### Finding the pressure at which NaZn2 (P6/mmm) reaches a target density of states near the Fermi level

To find the pressure that brings the density of states near the Fermi level of NaZn2 (P6/mmm) to 0.271 states/eV per atom (tolerance 0.005 states/eV per atom), we ran a series of PW91 calculations in SIESTA. Only the settings 0, 4, 8 and 16 GPa are accessible in the present set of runs.

Starting from 0 GPa, we obtain 0.348 states/eV per atom. 4 GPa was tried next, because the first run, made at the end of the range of settings, gave a value that was too high and left candidates on one side only. It gave 0.292 states/eV per atom. Moving further in the same direction, to 8 GPa, yields 0.271 states/eV per atom. No further settings were tried, as this value falls within the tolerance. The search thus required three runs.

The runs described above are listed below in the order in which they were performed.

| pressure (GPa) | DOS within 0.2 eV of the Fermi level (states/eV per atom) |
|---|---|
| 0 | 0.348 |
| 4 | 0.292 |
| 8 | 0.271 |